At which pressure does the basal-plane Drude plasma energy of MoP (WC type) equal 5.58 eV, within 0.02 eV? Calculations with PBEsol in the unnamed code settle it. The search is limited to 0, 4, 8 and 16 GPa. Runs cannot be made at any other setting.

A first calculation at 8 GPa gives 5.43 eV. The value is below the target. One run does not show which way to go. So a second run is made at 16 GPa, giving 5.59 eV. This lies within the tolerance. The search took two runs.